The aim was to find the biaxial strain in the (001) plane at which the density of Ga2TeSe (Ima2) reached 5.559 g/cm³ within 0.010 g/cm³. This was determined from HSE06 calculations in VASP. The grid of settings comprised -1.5, 0, +1.5 and +3 % only.

The search began at 0 %, where the value was 5.520 g/cm³. The value obtained so far was too low. Since stretching a crystal usually lowers its density, the next run used -1.5 %, which gave 5.556 g/cm³. The result met the target of 5.559 g/cm³ within the tolerance, so no further runs were made.